Using PET-OMAD-S in UPET 0.3.1, I searched for the biaxial strain in the (001) plane at which Ba2ZrS4 (I4/mmm) has a density of 4.389 g/cm³, within 0.006 g/cm³. My runs can be set up at -1, -0.5, 0, +0.5 and +1 % and nowhere else.

I started at 0 %, which gives 4.327 g/cm³.

So far the value is too low. Since stretching a crystal usually lowers its density, I moved to −1 %, which gives 4.391 g/cm³.

This is within the tolerance, so I ended the search here.